Target: an ionisation energy of 5.743 eV, within 0.040 eV, among 12 films that contain sulfur. Each candidate is calculated in turn with PBEsol in the unnamed plane-wave code. For each candidate, the band gap is already known from earlier calculations:

| candidate | crystal structure | film | band gap (eV) |
|---|---|---|---|
| Zn2SeS(010) | Cm | 3.9 Å | 2.6 |
| ZnCd2Hg2S5(010) | Cm | 6.1 Å | 1.4 |
| CdHgTeS(11-20) | R3m | 8.7 Å | 0.9 |
| Zn4TeSe2S(100) | I-42m | 5.7 Å | 2.1 |
| RuS2(001) | Pa-3 | 8.4 Å | 0.8 |
| Be2CdHgS4(11-20) | P3m1 | 9.3 Å | 1.6 |
| Mg2ZnSe2S(100) | Cmc2_1 | 18.5 Å | 2.5 |
| Ca6Zn4S5F10(11-20) | – | 10 Å, Zn at the surface | 2.5 |
| Sn2S3(010) | Pnma | 7.6 Å | 1.6 |
| AlAgS2(11-20) | P3m1 | 5.2 Å | 0.9 |
| Mg6Se5S(010) | C2/m | 17.2 Å | 1.1 |
| Hg3SeS2(010) | Cm | 6.3 Å | 0.8 |

Among films that contain sulfur, a larger band gap has mostly gone with a higher ionisation energy in earlier results, and the search uses this as a guide.

1. Starting with Mg6Se5S(010) gives an ionisation energy of 4.941 eV.
2. Too low. Moving to a larger band gap, the next candidate is Mg2ZnSe2S(100) (2.5 eV), which gives 6.055 eV.
3. Linear estimate from the last two results: a band gap of about 2.1 eV. The closest candidate left is Zn4TeSe2S(100), at 2.1 eV, which yields 5.770 eV.

Since this crystal fits, the search stops after three runs.